## Screening of point defects in crystals that contain arsenic with respect to change in volume per atom

For a set of 9 point defects in crystals that contain arsenic, a candidate with a change in volume per atom of 1.0 %, within 0.1 %, was sought. The calculations were performed with GPAW and LDA, one candidate at a time. The following table lists the candidates together with their distance to the site's neighbours, taken from earlier calculations.

\begin{tabular}{lrrr}
\hline
candidate & crystal structure & defect & mean distance to neighbours (Å) \\
\hline
GaAlAs2 & Cm & 12.5\% Si & 2.397 \\
Al4As3P & Amm2 & Te-doped, cell of 32 atoms & 2.671 \\
Al3Ga4As7 & Cm & Te-doped, cell of 28 atoms & 2.679 \\
Hf2Ru2AsP & P-6 & Pb-doped, cell of 36 atoms & 2.778 \\
In2AsP & P3m1 & Se-doped, cell of 36 atoms & 2.692 \\
AlB3As2P2 & R3m & Se-doped, cell of 32 atoms & 2.158 \\
Al3AsP2 & I-4m2 & Ge-doped, cell of 30 atoms & 2.380 \\
Cd2AsBr & R3m & Ga-doped, cell of 28 atoms & 2.394 \\
Al2AsP & P-4m2 & 25\% Te & 2.673 \\
\hline
\end{tabular}

Among point defects in crystals that contain arsenic, a larger distance to the site's neighbours has been found in earlier results to go mostly with a larger change in volume per atom, and the selection was guided accordingly. A value of -0.9 % was obtained for the first candidate, Ga-doped Cd2AsBr. This result is too low, so a crystal with a larger distance to the site's neighbours was chosen next: Se-doped In2AsP, whose distance to the site's neighbours is 2.692 Å. It gave 1.0 %. This crystal is therefore the one that was sought, and the search was ended.